The mean nearest-neighbour distance of AlGaIn2Se6 (R3) was to be brought to 2.6135 Å, within 0.0004 Å, by choice of the strain along [0001] under uniaxial stress. The runs used PBE in the unnamed plane-wave code. Runs were possible only at the following settings: 0, +1, +2 and +3 %.

The search began at +2 %, which gave 2.6161 Å.

So far the value had been too high. It is known that stretching a crystal usually moves its atoms apart. On that basis +1 % was chosen next, and it gave 2.6135 Å. This met the target of 2.6135 Å: at +1 %, the value was 2.6135 Å, after two runs.